Using r2SCAN in GPAW 26.7.0, we search for the biaxial strain in the (0001) plane that brings the mean nearest-neighbour distance of GaP (R-3m) to 2.2843 Å, accepting any result within 0.0010 Å. Only the settings -1.5, -0.75, 0, +0.75 and +1.5 % are available for runs.

A first run at -0.75 % yields 2.2917 Å. Our current value was too high. Physics helps here: stretching a crystal usually moves its atoms apart. That fixes the side of the next setting, -1.5 %, and the run there gave 2.2846 Å. That result falls inside the tolerance, and the search ends after two runs.